### Search among crystals that contain niobium for a given bulk modulus

Which of 12 crystals that contain niobium has a bulk modulus of 130.82 GPa, within 6.00 GPa? This was determined by calculating the bulk modulus of one candidate at a time in UPET with PET-MAD-S 1.6.

For each candidate, formation energy is already known from earlier calculations and is listed here:

```
candidate   structure  formation energy (eV/atom)
Nb2SeS          P-6m2                       -0.89
Zr2TaNbN4       P-6m2                       -1.65
Ta3NbC4          R-3m                       -0.73
MgNb6In         P-4m2                        0.10
Ta2Nb2CN3        Cmmm                       -1.07
Ta2Nb2CN3        P3m1                       -1.03
TaNbBiAs           Cm                       -0.16
NbMo2N3      P6_3/mmc                       -0.73
TaNbRuC         P-6m2                       -0.48
NbIr3      Cu3Au type                       -0.67
TiNbPtRu         P4mm                       -0.64
Nb2WMo           Cmmm                       -0.04
```

The choice was guided by a trend seen in earlier results for crystals that contain niobium: a higher formation energy mostly comes with a lower bulk modulus.

1. The search begins with Ta2Nb2CN3 (Cmmm). Its bulk modulus comes out as 285.47 GPa.
2. Too high a value is obtained, so the search moves to a higher formation energy. MgNb6In, at 0.10 eV/atom, gives 132.23 GPa.

With the target of 130.82 GPa matched within tolerance, the search ends at this crystal after two runs.